To determine the biaxial strain in the (0001) plane at which V2AlC (P6_3/mmc) attains a volume per atom of 11.689 Å³, within 0.030 Å³, a series of r2SCAN calculations was carried out in VASP. Only the settings -2, -1, 0, +1 and +2 % can be examined, as the runs are restricted to these values.

A first run at +2 % produces 12.159 Å³. Because stretching a crystal usually gives it more volume, a result that is too high points to the side of the range where 0 % lies, and the run at that setting gave 11.837 Å³. Drawing a straight line through the last two points suggests a setting of about -0.9 %. The calculation at -1 %, the nearest possible value, gives 11.671 Å³. This lies within the tolerance, and the search ended there.